# Tuning the density of Ga2InN3 (P-3m1) by strain along [11-20] under uniaxial stress

Using VASP with PBE, I looked for the strain along [11-20] under uniaxial stress at which the density of Ga2InN3 (P-3m1) came to 7.482 g/cm³, allowing a deviation of 0.007 g/cm³. Only the settings -2, -1, 0, +1 and +2 % were available for runs, so I could not check anything in between.

I started at 0 %, which gave 7.561 g/cm³.

The result so far was too high, and stretching a crystal usually lowers its density. That pointed to +2 % as the next setting, which gave 7.486 g/cm³.

That was within the tolerance of the target, so the search stopped there.